Screening of crystals that contain zirconium for a target maximum zone-centre phonon frequency without LO shift

Target: a maximum zone-centre phonon frequency without LO shift of 389.2 cm⁻¹, within 6.0 cm⁻¹, among 15 crystals that contain zirconium. Each candidate is calculated in turn with PBE+D3(BJ) in the unnamed plane-wave code. For guidance, the already known mean atomic mass of every candidate is tabulated below.

| candidate | mean atomic mass (u) |
|---|---|
| ZrHf2Se5S (P3m1) | 97.2 |
| ZrPtSe4 (P2/m) | 100.4 |
| Zr2Se3S (P3m1) | 75.2 |
| ZrHfSnSe6 (P312) | 95.8 |
| ZrNb2SnS8 (P3m1) | 54.4 |
| ZrHfS4 (P2/m) | 66.3 |
| ZrCl4 (C2/c) | 46.6 |
| ZrTiSe2S2 (P3m1) | 60.2 |
| ZrSeS (P3m1) | 67.4 |
| ZrPtS4 (P2/m) | 69.1 |
| ZrPbN2 (P3m1) | 81.6 |
| ZrSnSe4 (C2/m) | 87.6 |
| Zr2SeS3 (P3m1) | 59.6 |
| ZrPtSe2S2 (P2/m) | 84.7 |
| ZrPtS4 (P2/c) | 69.1 |

Previous results for crystals that contain zirconium indicate that a higher mean atomic mass mostly comes with a lower maximum zone-centre phonon frequency without LO shift. Candidates were chosen with this in mind. For Zr2SeS3, taken first, the maximum zone-centre phonon frequency without LO shift is 336.3 cm⁻¹. Below target, so the next candidate has a lower mean atomic mass: ZrNb2SnS8 at 54.4 u, giving 379.9 cm⁻¹. The result is too low, so a crystal with a lower mean atomic mass is taken next: ZrCl4, with 46.6 u. It gives 389.8 cm⁻¹. With this, a crystal matching the target of 389.2 cm⁻¹ is identified. The search ends here.